# Selection from molybdenum-doped crystals by change in volume per atom

Candidates: 10 molybdenum-doped crystals. Target: a change in volume per atom of -1.764 %, within 0.070 %. Method CHGNet 0.3.0, code the chgnet package, one candidate per run.

The table lists the distance to the site's neighbours of every candidate, taken from earlier calculations.

| candidate | crystal structure | defect | mean distance to neighbours (Å) |
|---|---|---|---|
| Cu2ZnSnS4 | I-4 | Mo-doped, cell of 40 atoms | 2.29 |
| Co2PdSi6 | P-3m1 | Mo-doped, cell of 36 atoms | 2.56 |
| Al2GaInO6 | R3 | Mo-doped, cell of 40 atoms | 2.13 |
| Hf2TiC3 | P-3m1 | Mo-doped, cell of 24 atoms | 2.22 |
| TaAl3 | I4/mmm | Mo-doped, cell of 36 atoms | 2.76 |
| TaNO | P2_1/c | Mo-doped, cell of 24 atoms | 2.11 |
| PbS | rock salt | Mo-doped, cell of 32 atoms | 2.54 |
| PbTe | rock salt | Mo-doped, cell of 32 atoms | 2.89 |
| Ba3SrNb2O9 | P-3m1 | Mo-doped, cell of 30 atoms | 1.92 |
| TiTa2NiO8 | Imm2 | Mo-doped, cell of 36 atoms | 2.00 |

For molybdenum-doped crystals, previous results link a larger distance to the site's neighbours to a smaller change in volume per atom in most cases, which informs the next choice.

1. First calculated: Mo-doped TaAl3, at -0.543 %.
2. This is too high, so the next candidate has a larger distance to the site's neighbours: Mo-doped PbTe, with 2.89 Å. It gives -1.767 %.

This crystal meets the criterion, so no further candidates are checked.